Setting the volume per atom of YBi2ClO4 (P4/mmm) by adjusting the strain along [001] under uniaxial stress

Here the goal is a volume per atom of 16.522 Å³ for YBi2ClO4 (P4/mmm), within 0.010 Å³, and the setting to vary is strain along [001] under uniaxial stress. All runs use PBEsol in SIESTA 5.4.2. The available runs are at 0, +0.75, +1.5 and +2.25 %, and computing at any other setting was not possible.

At +0.75 %, the first calculation comes out at 16.615 Å³. The value so far is too high. Since stretching a crystal usually gives it more volume, the next setting to try is 0 %, which gave 16.522 Å³. That matches 16.522 Å³ within tolerance, so the search is done.